We search 11 films that contain hafnium for one with an ionisation energy of 7.196 eV, within 0.100 eV, and calculate the ionisation energy with PBE0@PBE in GPAW 26.7.0 for one candidate at a time. The crystal structures come from an earlier relaxation with PBE.

Earlier calculations give the band gap for each candidate, as the table lists.

| candidate | crystal structure | film | band gap (eV) |
|---|---|---|---|
| HfSnO4(110) | I4_1/amd | 9.6 Å | 4.28 |
| HfAlN2F(11-20) | P-6m2 | 11.6 Å | 2.45 |
| HfO2(100) | P4_2/nmc | 10.8 Å | 6.37 |
| HfGeO4(001) | I4_1/a | 10.6 Å | 6.14 |
| HfSiO4(110) | F-43m | 11.7 Å | 3.34 |
| HfGeTe4(110) | Cmc2_1 | 3.8 Å | 2.72 |
| ZrHfO4(001) | P2_1/c | 10.8 Å | 6.08 |
| Li2HfN2(10-11) | P-3m1 | 7.5 Å | 2.77 |
| MgHf2O5(001) | Cmcm | 15.7 Å | 5.93 |
| HfSnS4(110) | I4_1/a | 6.6 Å | 1.48 |
| Sr2HfO4(010) | Pbam | 10.3 Å | 5.05 |

The search relies on earlier results for films that contain hafnium, in which a larger band gap mostly comes with a higher ionisation energy. First we calculate Li2HfN2(10-11) and obtain 4.466 eV. To bring the value up, we take MgHf2O5(001), a crystal with a larger band gap of 5.93 eV. The result is 7.105 eV. This is the crystal in question, and the search ends after two runs.